One at a time, 16 crystals that contain boron are calculated with LDA in GPAW 26.7.0 until one reaches a band gap of 2.90 eV, within 0.10 eV. The crystal structures were relaxed beforehand with PBE+D3(BJ).

Known mean atomic masses of the candidates:

```
candidate   structure  mean atomic mass (u)
Al3B5As8           Pm                    46
Al2B2AsPN2       Pmm2                    26
AlB3As4          Imm2                    45
GaB3P2N2         Pmm2                    24
AlB5N6           Amm2                    14
Ga2B2PN3         P3m1                    29
B4PN3           P-6m2                    15
B4As2PN          Pmm2                    30
AlGa2B3N6        Amm2                    24
AlBN2           P-3m1                    16
AlB3N4           Imm2                    14
Ga2B2PN3         Pmm2                    29
AlB7N8           Cmm2                    13
Ga3B3AsN5        P3m1                    32
AlB7N8          P-6m2                    13
InB3PN3          Pmm2                    28
```

In earlier results for crystals that contain boron, those with a higher mean atomic mass mostly have a smaller band gap. The choice of candidate follows this trend.

The first candidate is GaB3P2N2, with a band gap of 0.46 eV.

Below the target. Next is AlB7N8 (Cmm2), whose mean atomic mass is lower at 13 u, giving 3.83 eV.

Drawing a straight line through the two latest points gives a mean atomic mass near 16 u, so AlBN2 (16 u) is next. It gives 2.06 eV.

A straight line through the last two results puts the target at a mean atomic mass of about 15 u. Of the remaining candidates, B4PN3 comes nearest, at 15 u, and gives 0.20 eV.

For B4PN3, the result moved away from the target. The mean atomic mass is only a rough guide, and another candidate comes next. Since the result lies below the target, AlB5N6 comes next, with a lower mean atomic mass of 14 u. Its value is 2.89 eV.

With this result, the crystal sought is found after five runs.